## Searching over share of Se replaced by S for a target lattice parameter a in Bi2TeSe2 (R-3m)

Here we search for one setting. What share of Se replaced by S brings the lattice parameter a of Bi2TeSe2 (R-3m) to 7.33 Å? We accept any result within 0.01 Å. The runs use VASP with rev-vdW-DF2. The answer must come from the settings we can actually run. Those are 0, 33.3, 66.7, 83.3 and 100 %, and only those.

First try: 83.3 %. This gives 7.26 Å. The value is below the target. With a single point we cannot yet see the direction. We try 100 %. The result is 7.23 Å. A linear estimate gives about 44 %. We pick 33.3 %, the closest available setting. The run gives 7.33 Å. This is within the tolerance, and the search ends. In total we made three runs.